**Adjusting thickness of a film with (110) faces to reach a chosen minimum direct gap in AgIO4 (I-42m)**

Question: at which thickness of a film with (110) faces does the minimum direct gap of AgIO4 (I-42m) reach 1.548 eV, within 0.040 eV? Calculations with PBE in GPAW 26.7.0 with local orbitals are used to find out. Calculations are limited to 3.7, 7.4, 11.1 and 14.7 Å.

Starting at 11.1 Å, the calculation gives 0.846 eV. Too low so far, and one run does not show which way to go. A second run at 3.7 Å gives 1.538 eV. Target reached, and the search ends after two runs.